The lattice parameter b of NbW (Cmmm) should come to 4.5212 Å, within 0.0030 Å. Runs with PET-OMat-S in UPET search for the pressure that gives it. We can run at 0, 3, 6, 9 and 12 GPa only.

The first run, at 0 GPa, gives 4.5729 Å. The value so far is too high. Since pressure usually shortens the lattice parameters, the next run uses 6 GPa, which gives 4.5367 Å. A straight line through the two latest runs hits the target at about 8.6 GPa. At 9 GPa, the nearest available setting, the result is 4.5200 Å. The result is within tolerance, which ends the search after three runs.